Finding the biaxial strain in the (0001) plane that gives Ta3NbC4 (R-3m) the wanted density

Using LDA in VASP 6.6.1, we look for the biaxial strain in the (0001) plane at which Ta3NbC4 (R-3m) reaches a density of 12.85 g/cm³, allowing 0.04 g/cm³ either way. Only a fixed set of settings is available for runs, namely -1.5, 0, +1.5 and +3 %.

We start at +3 % and get 12.63 g/cm³. The value so far is too low. Since stretching a crystal usually lowers its density, the next setting to try is 0 %, and it gives 13.09 g/cm³. Drawing a straight line through the last two results puts the target near +1.6 %. We run the closest setting, +1.5 %, and get 12.86 g/cm³. This is close enough to the target of 12.85 g/cm³, which ends the search after three runs.

Below is the complete run log for this search, in the order the runs were made.

| strain (%) | density (g/cm³) |
|---|---|
| 3 | 12.63 |
| 0 | 13.09 |
| 1.5 | 12.86 |